## The biaxial strain in the (001) plane at which Fe2CoNiB4 (Pm) reaches a target in-plane stress

We ask at which biaxial strain in the (001) plane the in-plane stress of Fe2CoNiB4 (Pm) reaches -6.27 GPa, within 0.90 GPa. We answer this with PET-OMat-S calculations in UPET 0.3.1. Calculations are available only at -2, -1, +1 and +2 %.

At +2 %, the first calculation yields 7.97 GPa.

The result to date is too high. The next step follows from the fact that more stretching needs more tensile stress. Setting -1 % gives -4.17 GPa.

We are moving in the right direction. The step was too small, so we try -2 %. The result is -8.55 GPa.

Between -2 % and -1 %, two neighbouring settings, the result passes the target of -6.27 GPa. Both results lie outside the tolerance. With -4.17 GPa, -1 % is the closer of the two. The target would be reached at roughly -1.5 % on a straight line.

The following table records each run in the sequence in which it was carried out.

```
strain (%)  in-plane stress (GPa)
2                            7.97
-1                          -4.17
-2                          -8.55
```